Which of 17 crystals of space group R-3m has a mean nearest-neighbour distance of 2.030 Å, within 0.040 Å? The mean nearest-neighbour distance is calculated with PET-MAD-S 1.6 in UPET, one candidate at a time. The table below lists the candidates with their mean atomic mass, which is already known.

| candidate | mean atomic mass (u) |
|---|---|
| NaAsF4 | 29.0 |
| Sr2HN | 47.6 |
| Ta4MoC5 | 88.0 |
| TaW | 182.4 |
| SrSnSe2 | 91.1 |
| NaInH4 | 23.6 |
| Li4AgF5 | 23.1 |
| Ru2SiGe | 75.7 |
| ZrHfC2 | 73.4 |
| Al2Ga2C3 | 32.8 |
| MgCdS2 | 50.2 |
| Bi4Te2Se | 167.2 |
| Sc4Al3N7 | 25.6 |
| BaSrZrHfO6 | 59.1 |
| BaMgF4 | 39.6 |
| AlPd3Pb2 | 126.8 |
| ZnSiN2 | 30.4 |

We can be guided by a trend seen before in crystals of space group R-3m: those with a higher mean atomic mass mostly have a larger mean nearest-neighbour distance. The first candidate is MgCdS2, and its mean nearest-neighbour distance comes out as 2.645 Å. The result is above the target. The next candidate should have a lower mean atomic mass, so we take Li4AgF5 (23.1 u) and obtain 2.060 Å. Since this crystal meets the target, the search is finished after two runs.